Among 15 films that contain carbon, a crystal with a minimum direct gap of 3.13 eV (tolerance 0.20 eV) was sought. Each candidate was calculated in turn with r2SCAN in the unnamed plane-wave code.

Previously calculated mean nearest-neighbour distances of the candidates are listed below.

```
candidate          crystal structure                    film  mean nearest-neighbour distance (Å)
In2CS(11-20)                     R3m                   5.8 Å                               2.2413
Si3Ge2SnC2(11-20)               P3m1                   3.6 Å                               2.0153
Si2CN4(010)                   P2_1/m                   5.5 Å                               1.4813
K2PtC2(11-20)                  P-3m1                  12.7 Å                               2.0484
CaC2(001)                     I4/mmm                  15.8 Å                               1.6859
ZnCN2(110)                     I-42d                  12.4 Å                               1.3980
Al8SiGeC4(11-20)                   –  7 Å, Ge at the surface                               2.0307
Hf2CN4(10-11)                  P-3m1                  11.3 Å                               1.7103
KCaCO3F(11-20)                 P-6m2                  12.9 Å                               1.7641
TaC(110)                 zinc blende                   6.8 Å                               2.0248
SiSn2C(11-20)                    R3m                   3.8 Å                               2.0544
SrB2C2(100)                   I4/mcm                  10.8 Å                               1.7420
Na5LiC6(010)                    Imm2                  12.1 Å                               1.8759
CdCN2(10-10)                    R-3m                   6.1 Å                               1.4509
KCSN(010)                       Pbcm                  13.1 Å                               1.7140
```

The choice was guided by earlier results for films that contain carbon, among which a larger mean nearest-neighbour distance mostly went with a smaller minimum direct gap. Si3Ge2SnC2(11-20) was calculated first. Its minimum direct gap came out at 1.18 eV. To bring the value up, a smaller mean nearest-neighbour distance was needed. Hf2CN4(10-11), at 1.7103 Å, was calculated and returned 3.21 eV. The result met the target of 3.13 eV within the tolerance, so this was the crystal being sought.